We look for the biaxial strain in the (100) plane at which AlGaB2N4 (Cm) has a mean nearest-neighbour distance of 1.6624 Å, within 0.0010 Å. All runs use r2SCAN in VASP 6.6.1. At present, runs can be done only at -3, -2, -1 and 0 %.

At 0 %, the first run gives 1.6680 Å. The value so far is too high. Since stretching a crystal usually moves its atoms apart, the next run used -1 %, which gave 1.6621 Å. The run at -1 % gives 1.6621 Å, which meets the target. The search ends after two runs.